Which share of Pd replaced by Bi puts the distance to the site's neighbours of PdTe (NiAs type) at 3.0440 Å, allowing 0.0030 Å either way? Runs with r2SCAN in VASP provide the answer. Runs were possible at a fixed set of values, namely 0, 4.17, 6.25 and 12.5 %.

A first run at 12.5 % returns 3.1190 Å. Starting at one end of the range gave a value above the target. The search can now only go in one direction. It continues with 6.25 %. The result there is 3.0504 Å. Right direction, not far enough. The search continues at 0 %, which yields 2.8243 Å. The runs at 0 % and 6.25 % bracket the target. A run at 4.17 %, in between, gives 3.0426 Å. It lies within the tolerance of the target. No further run is needed.